The runs below seek the pressure at which Bi2TeO2 (R3m) has a lattice parameter c of 23.2490 Å, within 0.1000 Å. All of them were carried out with rev-vdW-DF2 in VASP 6.6.1. Because runs are possible only at 0, 2, 4, 6 and 8 GPa, any setting outside this list lies beyond what the data set can address.

At 8 GPa, the starting point, the calculation yields 22.8330 Å. The value so far was too low, and since pressure usually shortens the lattice parameters, the search moved to 4 GPa, which gave 23.7003 Å. From a straight line through the previous two points, the target should lie at about 6.1 GPa. The run at 6 GPa, the closest setting available, returns 23.2286 Å. With this the search was complete, since the result is within the tolerance.

The table below lists every run described above in the order in which it was carried out.

```json
[
  {"pressure (GPa)": 8, "c (Å)": 22.8330},
  {"pressure (GPa)": 4, "c (Å)": 23.7003},
  {"pressure (GPa)": 6, "c (Å)": 23.2286}
]
```